Our target is a mean nearest-neighbour distance of 3.0840 Å for CsPbBr3 (Pnma), within 0.0010 Å. We vary the share of Cs replaced by Rb and calculate each setting with PBEsol in Quantum ESPRESSO 7.5. We restrict the search to 0, 25, 50, 75 and 100 %, since these are the only settings at which a run is possible.

We begin at 75 %, which gives 3.0671 Å. That is too low, and one run does not show which way to go, so we try 100 %. It gives 3.0604 Å. This step takes us further from the target, so we try 25 % on the opposite side. It gives 3.0779 Å. The value approaches the target but does not reach it. At 0 %, further along, we get 3.0844 Å. This is within the tolerance, so the search stops here.